Among 13 crystals of three elements, we calculate the band gap of one candidate at a time with GLLB-SC in GPAW 26.7.0, looking for one within 0.10 eV of 0.85 eV. The crystal structures were relaxed beforehand with r2SCAN+rVV10, a different method from the one used for these values.

Here is the known mean atomic mass for each candidate:

```
candidate          mean atomic mass (u)
Ge2Bi2Te5 (P-3m1)                 133.5
Mo4TeS7 (R3m)                      61.3
Pb4Se3S (Pmm2)                    137.2
W4TeS7 (R3m)                       90.6
AlB2N3 (Cm)                        15.1
AlBN2 (Amm2)                       16.5
Ge4Te3S (Pm)                       88.2
Ge4Te3Se (Pmc2_1)                  94.0
SnPBr (P3m1)                       76.5
SnICl (Pnma)                       93.7
PdSiS3 (C2/m)                      46.1
Ge2SeS (Pm)                        64.1
Ga5BN6 (P-62m)                     37.0
```

Among crystals of three elements, a higher mean atomic mass has mostly gone together with a smaller band gap in earlier results. That helps decide which candidate to try.

1. First up is SnICl, and its band gap is 3.88 eV.
2. The value lies above the target. A crystal with a higher mean atomic mass should help, so Pb4Se3S (137.2 u) is next, giving 0.91 eV.

So this is the crystal we set out to find, and it took two runs to get there.